At which biaxial strain in the (0001) plane does the in-plane stress of Al6PN5 (P3m1) reach -3.597 GPa, within 0.600 GPa? Calculations with PET-MAD-S 1.6 in UPET 0.3.1 answer this. The available settings are -2, -1, +1 and +2 %, and no other values can be run.

A first run is made at +2 %, and it gives 5.953 GPa.

The value so far is too high. Since more stretching needs more tensile stress, the next setting to try is -1 %, which gives -3.311 GPa. No more runs are needed, since this result is within the tolerance of the target.